**Density of states near the Fermi level among crystals that contain titanium**

Among 12 crystals that contain titanium, one with a density of states near the Fermi level of 0.735 states/eV per atom, within 0.020 states/eV per atom, was sought. Candidates were calculated one after another with vdW-DF-C09, using SIESTA. Below, each candidate is listed with its mean nearest-neighbour distance, taken from earlier calculations.

| candidate | structure | mean nearest-neighbour distance (Å) |
|---|---|---|
| Ti4Si3Ge | R3 | 2.595 |
| TiC | rock salt | 2.154 |
| Ti4AlMo2Sn | R-3m | 2.713 |
| HfTi3N4 | Cmmm | 2.135 |
| TiAu | P4/nmm | 2.704 |
| TiSe2 | CdI2 type | 2.550 |
| TiAl3 | I4/mmm | 2.712 |
| LaScTi2O6 | Cm | 2.012 |
| ZrTiSi2 | Pmn2_1 | 2.537 |
| Zr3Ti3Hg2 | R32 | 2.729 |
| Ti3Fe3Sn2 | P-6m2 | 2.625 |
| Ti4AlW2Sn | R-3m | 2.719 |

For crystals that contain titanium, earlier results indicated that the density of states near the Fermi level was mostly higher where the mean nearest-neighbour distance was larger. This rule guided the search.

The first candidate was Ti4AlW2Sn, whose density of states near the Fermi level came out as 0.481 states/eV per atom.

A candidate with a larger mean nearest-neighbour distance was needed because the result was too low. Zr3Ti3Hg2, with 2.729 Å, gave 0.728 states/eV per atom.

With this result the crystal sought was found, and no further candidates were calculated.